Which of 12 films with (11-20) faces has an electron affinity of 4.79 eV, within 0.08 eV? The electron affinity is calculated with PW91 in GPAW, one candidate at a time. All calculations start from structures that had been relaxed with PBEsol. Previous calculations supply the band gap for all candidates. They are collected in the following table.

<table>
<tr><th>candidate</th><th>crystal structure</th><th>film</th><th>band gap (eV)</th></tr>
<tr><td>Ga2InAs2P(11-20)</td><td>P3m1</td><td>8.1 Å</td><td>1.146</td></tr>
<tr><td>InN(11-20)</td><td>wurtzite</td><td>5.3 Å</td><td>0.412</td></tr>
<tr><td>CdS(11-20)</td><td>wurtzite</td><td>10.3 Å</td><td>1.763</td></tr>
<tr><td>Si2GeC(11-20)</td><td>R3m</td><td>3.5 Å</td><td>0.850</td></tr>
<tr><td>InCuO2(11-20)</td><td>R3m</td><td>3.4 Å</td><td>0.864</td></tr>
<tr><td>AlBN2(11-20)</td><td>P3m1</td><td>8.6 Å</td><td>2.750</td></tr>
<tr><td>GaAlAs2(11-20)</td><td>R3m</td><td>10.0 Å</td><td>0.787</td></tr>
<tr><td>ZnCd2Te3(11-20)</td><td>P3m1</td><td>6.7 Å</td><td>1.700</td></tr>
<tr><td>TiSiC2(11-20)</td><td>P3m1</td><td>9.7 Å</td><td>0.955</td></tr>
<tr><td>Li2HCl(11-20)</td><td>R-3m</td><td>15.0 Å</td><td>3.735</td></tr>
<tr><td>ZnCdHgSe3(11-20)</td><td>P3m1</td><td>4.2 Å</td><td>1.725</td></tr>
<tr><td>MgZnNF(11-20)</td><td>P-6m2</td><td>5.3 Å</td><td>1.340</td></tr>
</table>

Among films with (11-20) faces, a larger band gap mostly goes with a smaller electron affinity, as earlier results show. The search uses this to pick candidates.

Starting with ZnCdHgSe3(11-20), the electron affinity comes out as 3.93 eV. The result is too low. With a smaller band gap of 0.787 eV, GaAlAs2(11-20) is next and gives 4.27 eV. Below the target: the next choice is InN(11-20), with a smaller band gap of 0.412 eV, giving 4.83 eV. That meets the tolerance. The search ends here after three runs.